**Selection from crystals of space group P2/m for a given mean nearest-neighbour distance**

13 crystals of space group P2/m are candidates. Target mean nearest-neighbour distance: 2.397 Å, within 0.040 Å. Each is calculated in turn with PBEsol in the unnamed code.

Known mean atomic mass of the candidates:

```json
[
  {"candidate": "Co3Ni4Cu", "mean atomic mass (u)": 59.39},
  {"candidate": "InAg2Sn", "mean atomic mass (u)": 112.32},
  {"candidate": "W18O49", "mean atomic mass (u)": 61.09},
  {"candidate": "LuScF6", "mean atomic mass (u)": 41.74},
  {"candidate": "MgCo3O4", "mean atomic mass (u)": 33.14},
  {"candidate": "Ni2CuAuSn4", "mean atomic mass (u)": 106.59},
  {"candidate": "HfVMo2", "mean atomic mass (u)": 105.33},
  {"candidate": "LiCrF4", "mean atomic mass (u)": 22.49},
  {"candidate": "Cd4Te2SeS", "mean atomic mass (u)": 101.98},
  {"candidate": "Co3Cu5", "mean atomic mass (u)": 61.82},
  {"candidate": "Li2YSbTe4", "mean atomic mass (u)": 91.87},
  {"candidate": "HfNbW2O8", "mean atomic mass (u)": 63.92},
  {"candidate": "Nb2O5", "mean atomic mass (u)": 37.97}
]
```

Earlier results for crystals of space group P2/m show that those with a higher mean atomic mass mostly have a larger mean nearest-neighbour distance. This guides the choice.

The first candidate, HfVMo2, gives 2.658 Å. This is too high, so a crystal with a lower mean atomic mass is taken next: Li2YSbTe4, whose mean atomic mass is 91.87 u. It gives 2.997 Å. Li2YSbTe4 moved away from the target, against the rule of thumb, so mean atomic mass is not all that counts. The search continues. To bring the result down, LuScF6 was tried, having a lower mean atomic mass of 41.74 u. It gives 2.134 Å. Linear estimate from the last two results: mean atomic mass about 57.02 u. Closest remaining is Co3Ni4Cu, at 59.39 u, giving 2.424 Å. This crystal meets the target of 2.397 Å within tolerance. Search ends.